Which thickness of a film with (110) faces brings the work function of TaNbC2 (P4/mmm) to 3.45 eV, within 0.01 eV? Calculations with PBEsol, carried out in VASP, settle this. Calculations can be run only at the settings 4.4, 6.7, 8.9 and 11.1 Å.

The first run, at 8.9 Å, gives 3.60 eV. The first result is too high. A second run at 6.7 Å is needed to see the trend, and it gives 3.57 eV. The direction was right, but the step was too short. At 4.4 Å, further along, the value is 3.44 eV. With this result the target is met within the tolerance. In total the search took three runs.

For reference, the next table records every run in this section. The rows follow the order in which the runs were made.

```
thickness (Å)  work function (eV)
8.9                          3.60
6.7                          3.57
4.4                          3.44
```